**Finding the share of P replaced by Sb that gives InP (zinc blende) a chosen band gap**

The aim is to find the share of P replaced by Sb at which the band gap of InP (zinc blende) reaches 0.751 eV, within 0.060 eV. Calculations with mBJ in VASP 6.6.1 answer this. The structures were not relaxed at the level used here. They were relaxed beforehand with r2SCAN. The available runs cover the settings 0, 25, 50, 75 and 100 %. No other setting can be run.

Starting at 75 %, the calculation returns 0.374 eV. This value is too low. A single run does not show which way to go, so a second run is made at 25 %. It gives 0.783 eV. This value is within the tolerance. The search ends after two runs.